# On the choice of strain along [0001] under uniaxial stress that gives Sc2AlN3 (P-3m1) a desired maximum zone-centre phonon frequency without LO shift

This section follows a search for the strain along [0001] under uniaxial stress that gives Sc2AlN3 (P-3m1) a maximum zone-centre phonon frequency without LO shift of 694 cm⁻¹, within 1 cm⁻¹, the maximum zone-centre phonon frequency without LO shift being calculated with PBEsol in VASP. The calculations, however, can be carried out only at the settings -1.6, -0.8, 0, +0.8 and +1.6 %, and the answer must therefore be sought among these values.

A first calculation at -0.8 % yields 701 cm⁻¹. As the result is too high and one run is not enough to tell the direction, we try 0 % next, which gives 698 cm⁻¹.

A straight line through the last two runs reaches the target at about +1.07 %. The nearest available setting is +0.8 %, which gives 694 cm⁻¹. The result falls within the tolerance of the target, and the search is complete after three runs.